The question was at which biaxial strain in the (001) plane the in-plane stress of YCrO4 (I4_1/a) reached -2.80 GPa, within 0.50 GPa. We answered it with PET-OMat-S calculations in UPET. Runs were possible only at -2, -1, +1 and +2 %.

We started at +2 %. The result was 4.83 GPa. So far the result was too high. It is known that more stretching needs more tensile stress. That pointed to +1 % as the next setting. The run gave 2.57 GPa. We drew a straight line through the last two results. It hit the target near -1.4 %. We ran the closest setting, -1 %, and got -2.68 GPa. This lay within the tolerance of the target, so we stopped.